The question is which biaxial strain in the (001) plane gives ZrHfTi2O8 (Cm) a volume per atom of 12.63 Å³, with a tolerance of 0.01 Å³. Runs with PBEsol in VASP 6.6.1 settle it. Our calculations admit no settings other than -2.4, -1.6, -0.8 and 0 %.

At 0 %, the starting point, the calculation yields 12.74 Å³. The value so far is too high. Since stretching a crystal usually gives it more volume, the next run moves to -0.8 %, which gives 12.63 Å³. This lies within the tolerance, and the search ends after two runs.